### Tuning the density of states near the Fermi level of TiIrO4 (Cmmm) through the share of O replaced by N

Using r2SCAN in VASP, we search for the share of O replaced by N that gives TiIrO4 (Cmmm) a density of states near the Fermi level of 0.348 states/eV per atom, within 0.002 states/eV per atom. The choice is limited to 0, 3.12, 6.25 and 12.5 %, because runs were possible only at these settings.

The first run, at 12.5 %, gives 0.252 states/eV per atom. With the first run at the limit of the range and its value too low, only the settings on the far side were left to try. 3.12 % came next and gave 0.343 states/eV per atom. The direction was right, but the step was too small. A run further on, at 0 %, gives 0.349 states/eV per atom. This meets the target within the tolerance, which ended the search. An interpolation between the runs gives about 0.52 % as the setting for exactly 0.348 states/eV per atom.